Runs with PET-OMAD-S in UPET search for the share of In replaced by Al that brings the volume per atom of InN (wurtzite) to 11.30 Å³, within 0.30 Å³. The available settings are 0, 33.3, 50, 83.3 and 100 %, and nothing in between can be run.

Starting at 33.3 % yields 13.59 Å³. Too high so far. With a single point the direction is unknown, so 0 % is tried next, giving 15.53 Å³. From the last two runs, a linear estimate gives roughly 73 %. 83.3 % is the nearest setting on offer, and it yields 11.19 Å³. That is within the tolerance of the target, so the search ends.